## A screen of crystals that contain tantalum for a chosen effective hole mass

The search covers 13 crystals that contain tantalum. Target: an effective hole mass of 0.575 mₑ, within 0.100 mₑ. Each run is one PBEsol calculation in GPAW 26.7.0 for one candidate.

From earlier calculations, the minimum direct gap of each candidate is known:

```
candidate	structure	minimum direct gap (eV)
Ta2O5	C2/c	3.28
MgTiTa2O8	P2	2.82
ScTaSi2O8	I-4m2	3.93
TaCu3S4	I-42m	0.71
CaTaNO2	P4/mmm	0.36
LaTaSn2O6	Fm-3m	1.17
TaNbCu6Te8	P-42m	1.26
SrCaTaAlO6	F-43m	3.56
Ta2O5	Cmmm	2.72
LuTaO4	P-4m2	2.64
YTaO4	Cmmm	2.72
LiTaS2	P6_3/mmc	1.67
YTaO4	P2_1/c	2.73
```

For crystals that contain tantalum, a larger minimum direct gap mostly means a larger effective hole mass. We use this to choose the next candidate.

For YTaO4 (Cmmm), the first candidate, the effective hole mass is 2.305 mₑ. This is too high. So the next crystal should have a smaller minimum direct gap. We take TaNbCu6Te8, with minimum direct gap 1.26 eV. It gives 0.378 mₑ. The result is below the target. Next: a crystal with a larger minimum direct gap, namely LiTaS2 (1.67 eV). Result: 0.612 mₑ. So this is the crystal we were looking for.